### Finding the strain along [100] under uniaxial stress that gives YSc3AlInN6 (Pmm2) a chosen density

For YSc3AlInN6 (Pmm2), the question is at which strain along [100] under uniaxial stress the density reaches 5.41 g/cm³, within 0.01 g/cm³. Calculations with PBEsol in VASP 6.6.1 answer it one run at a time. It helps to keep in mind that the calculations cover just -1.6, -0.8, 0, +0.8 and +1.6 %, and nothing beyond these settings.

The first run, at 0 %, gives 5.36 g/cm³. The value so far is too low. Since stretching a crystal usually lowers its density, the next setting to try is -0.8 %, on the side this points to. It gives 5.39 g/cm³. Following a straight line through the latest two runs leads to roughly -1.33 %. At -1.6 %, the closest setting, the value is 5.41 g/cm³. The target of 5.41 g/cm³ has now been reached closely enough, and the search finishes after three runs.